At which biaxial strain in the (001) plane the band gap of LaLuAl2O6 (I-42m) comes to 3.913 eV, within 0.010 eV, is settled here by calculations with PBE in Quantum ESPRESSO. Only the settings -1.5, -0.75, 0, +0.75 and +1.5 % were available for the runs.

First, 0 % is tried, giving 3.950 eV. This is too high, and a single run does not show which way to go, so a second run is made at -0.75 %. It gives 3.877 eV. No setting reaches the target. The neighbouring settings -0.75 % and 0 % give results on either side of 3.913 eV, but neither lies within the tolerance. The closer of the two is -0.75 %, with 3.877 eV. A straight line between the two results reaches the target at about -0.38 %.